Calculations with rigid-ion Morse in LAMMPS are used to identify the pressure that brings the minimum optical phonon frequency of MgTiO3 (R-3) to 223.4 cm⁻¹, within 1.0 cm⁻¹. Calculations can be performed only at the following settings: 0, 2.5, 5 and 10 GPa.

The starting point is 5 GPa, which gives 230.2 cm⁻¹. The result lies above the target. Since one run alone does not show which way to go, a further calculation follows at 0 GPa. It yields 214.9 cm⁻¹. Drawing a straight line through the two most recent runs gives an estimate of about 2.8 GPa. Of the available settings, 2.5 GPa lies nearest, and the run there gives 223.1 cm⁻¹. The value falls within the accepted tolerance, which brings the search to an end after three runs.